# Adjusting pressure to reach a target minimum optical phonon frequency in Al2O3 (R-3c)

Goal: find the pressure at which the minimum optical phonon frequency of Al2O3 (R-3c) equals 299 cm⁻¹ to within 1 cm⁻¹. Method: PBEsol calculations in Quantum ESPRESSO 7.5. Only the following settings can be used in a run: 0, 2, 4 and 8 GPa.

Starting at 8 GPa, the calculation gives 315 cm⁻¹. The result of the first run, made at the edge of the range of settings, was above the target. This leaves settings on one side only. Of these, 4 GPa is run next, with the result 307 cm⁻¹.

A linear estimate from the last two runs puts the target near 0.0 GPa. We use the closest available setting, 0 GPa. It gives 299 cm⁻¹. This lies within the tolerance around the target, and the search is complete after three runs.